The task is to find the pressure at which Al6CoCu4Ir (P2/m) has a volume per atom of 13.1 Å³. A result within 0.1 Å³ counts. We use PBEsol in VASP 6.6.1. The answer must come from the settings we can actually run. Those are 0, 4, 8 and 12 GPa, and only those.

We start at 0 GPa. The result is 13.5 Å³.

So far the value is too high. Since pressure lowers the volume per atom, the search moves to 4 GPa. That run gives 13.2 Å³. The result lies within the tolerance. The search is over after two runs.